At which strain along [010] under uniaxial stress does the mean nearest-neighbour distance of CdSn2O3 (C2/m) come to 2.1586 Å, within 0.0010 Å? Calculations with r2SCAN in the unnamed plane-wave code answer this. The accessible settings are limited to -2.4, -1.2, 0, +1.2 and +2.4 %.

Run 1 at -2.4 %: 2.1492 Å. Value so far: too low. Known behaviour: stretching a crystal usually moves its atoms apart. Next setting: -1.2 %, result 2.1539 Å.

Drawing a straight line through the last two points puts the target near 0.0 %. The run at 0 %, the closest available setting, gives 2.1589 Å. The result meets the target of 2.1586 Å within tolerance. The search ends after three runs.